We screened 14 crystals that contain tantalum for a density of states near the Fermi level of 0.38 states/eV per atom, within 0.02 states/eV per atom, by calculating one candidate at a time with PBEsol in VASP. Prior calculations supplied the volume per atom for the candidates, which is tabulated as follows.

| candidate | structure | volume per atom (Å³) |
|---|---|---|
| Ta2Nb3P5 | R-3m | 15.8 |
| Ta4GeSnC4 | P3m1 | 15.6 |
| TaNb2Ru2W | P4mm | 15.8 |
| ScTa | P4/mmm | 19.5 |
| TaVSi2 | Pmm2 | 14.3 |
| TaNbAl6 | P-6m2 | 15.7 |
| TaCuTe3 | Amm2 | 24.3 |
| Ta4CrC5 | R-3m | 10.5 |
| TaWMoAs3 | P3m1 | 16.3 |
| Ta3Zn | Pmm2 | 17.0 |
| TaGaPt2 | Heusler | 15.8 |
| Ta3C2 | P6_3/mmc | 13.1 |
| Ta3WSi2 | Fmm2 | 15.4 |
| TaNbWC3 | P3m1 | 10.7 |

Earlier results for crystals that contain tantalum showed that those with a larger volume per atom mostly had a higher density of states near the Fermi level. This trend guided the choice of candidates.

1. We began with TaWMoAs3, which gave 0.51 states/eV per atom.
2. To lower the result, we selected TaVSi2, whose volume per atom of 14.3 Å³ was smaller, and obtained 0.51 states/eV per atom.
3. Since the value exceeded the target, the next candidate was chosen with a smaller volume per atom. The calculation for Ta3C2 (13.1 Å³) yielded 0.58 states/eV per atom.
4. Against the expected tendency, Ta3C2 gave a value further from the target. The volume per atom was therefore not the only factor, and the search went on. To lower the result, we selected Ta4CrC5, whose volume per atom of 10.5 Å³ was smaller, and obtained 0.36 states/eV per atom.

This crystal was accordingly the one sought, and no further candidates were examined after four runs.